**Search over strain along [001] under uniaxial stress for a target density in BaSrTi2O6 (P4/mmm)**

This search fixes the strain along [001] under uniaxial stress for which BaSrTi2O6 (P4/mmm) reaches a density of 5.713 g/cm³, give or take 0.004 g/cm³. Calculations: PET-OMAD-S, UPET 0.3.1. The setup allows runs at -1.5, -0.75, 0, +0.75 and +1.5 % and at no other settings.

We begin with 0 %, which yields 5.689 g/cm³.
We know that stretching a crystal usually lowers its density. With the value too low, the next setting is -1.5 %, and it returns 5.733 g/cm³.
From the last two runs a straight line gives roughly -0.82 %. We take -0.75 % as the nearest setting. Result: 5.711 g/cm³.
That is within the tolerance. The search takes three runs in total.

All runs so far appear here in order:

| strain (%) | density (g/cm³) |
|---|---|
| 0 | 5.689 |
| -1.5 | 5.733 |
| -0.75 | 5.711 |